At which thickness of a film with (11-20) faces does the minimum direct gap of CdTe (wurtzite) come to 1.699 eV, within 0.040 eV? We run PBEsol calculations in GPAW 26.7.0 to find out. Before these calculations, PBE relaxes all crystal structures. We restrict the search to 4.7, 7, 9.4 and 11.7 Å, since the setup allows runs at these settings only.

At 11.7 Å, the first calculation yields 1.347 eV. At the outermost setting the first run gives a value that is too low. The remaining candidates all lie on one side, and the next run, with 9.4 Å, gives 1.525 eV. We move in the right direction but fall short, so the next run is at 7 Å, further on. It yields 1.724 eV. This is within the tolerance, so the search ends.

All runs so far appear in the following table in the order in which they were made.

| thickness (Å) | minimum direct gap (eV) |
|---|---|
| 11.7 | 1.347 |
| 9.4 | 1.525 |
| 7 | 1.724 |